Here's the question. We have 8 crystals of space group Pm. Which one has a minimum direct gap of 2.2 eV, within 0.1 eV? We calculate the minimum direct gap with vdW-DF-cx in SIESTA 5.4.2, one candidate at a time. Before these runs, the structures had already been relaxed, using PBE.

What we know going in is the mean atomic mass of every candidate:

```
candidate     mean atomic mass (u)
GaIn2BN4                      45.8
GaIn2BP4                      54.3
Si2GeN4                       26.4
MgZnO2                        30.4
TaNbO5                        50.6
Zn2Hg2TeSeS2                 100.3
Si5GeN8                       23.2
HfSn3O8                       55.2
```

In crystals of space group Pm, earlier results link the two the other way round. A higher mean atomic mass mostly means a smaller minimum direct gap. We let that steer the choice.

Start with Zn2Hg2TeSeS2. It comes out at 0.2 eV. That's below the target. We go for a lower mean atomic mass: HfSn3O8, with 55.2 u. Result: 2.2 eV. This crystal fits. The search ends here.